Goal: the share of P replaced by As at which the formation energy of AlGa2P3 (Cc) reaches -0.3954 eV/atom, within 0.0050 eV/atom. Calculations with PBEsol in Quantum ESPRESSO 7.5 answer this. Runs are possible only at 0, 16.7, 50, 83.3 and 100 %.

The first run, at 0 %, gives -0.4551 eV/atom. Since the first run, at an extreme setting, came out too low, settings on only one side are left. Next: 50 %, giving -0.3938 eV/atom. That lies within tolerance of the target of -0.3954 eV/atom. The search ends after two runs. Between the runs, linear interpolation places exactly -0.3954 eV/atom at about 48.7 %.